### Adjustment of share of Ti replaced by Al to obtain a prescribed density for Ti (hcp)

The target is a density of 3.00 g/cm³ for Ti (hcp), with an accepted deviation of 0.10 g/cm³. The required share of Ti replaced by Al is found from a series of PBE calculations in VASP 6.6.1. Runs are restricted to the settings 0, 16.7, 50, 83.3 and 100 %.

Starting at 100 %, the first result is 2.69 g/cm³. The first run was made at the extreme setting of the range, and the value obtained there was too low. Only settings on one side remain, so 50 % is run next. It gives 3.79 g/cm³. A straight line through the last two runs reaches the target at about 86 %. The nearest available setting, 83.3 %, is used next and gives 3.06 g/cm³. The target is thereby met within the tolerance, so no further runs are made.